For AlB2PN2 (P3m1), we look for the biaxial strain in the (0001) plane that gives a minimum direct gap of 1.95 eV (within 0.01 eV). Calculations with LAK in VASP 6.6.1 will tell us. We can only run the calculation at a fixed set of settings. These are -1.5, -0.75, 0, +0.75 and +1.5 %.

The first run is at 0 %. It gives 1.97 eV. Too high. We need a second point to see which way the value moves. At -1.5 % it is 2.04 eV. Fit a straight line to the last two points. The target falls at roughly +0.43 %. So we run at +0.75 %, the nearest setting. We get 1.91 eV. Neither 0 % nor +0.75 % works. They are neighbouring settings, and the target of 1.95 eV lies between their results, but outside the tolerance of each. The best we can offer is 0 %, with 1.97 eV. A straight line between the two points crosses the target at about +0.25 %.